The question is at which biaxial strain in the (100) plane the density of LaPt2SiGe (Pmm2) reaches 10.619 g/cm³, within 0.020 g/cm³. We answer it with PBE calculations in SIESTA. The settings we can actually compute are 0, +1.5, +3 and +4.5 %, and no others.

At +4.5 % the result is 10.318 g/cm³.

The current value is too low, and stretching a crystal usually lowers its density. So the next run uses +3 %. The result is 10.457 g/cm³.

From the last two runs, a straight line gives about +1.3 %. Closest available is +1.5 %, which gives 10.612 g/cm³.

This is close enough to 10.619 g/cm³, within the tolerance. The search ends after three runs.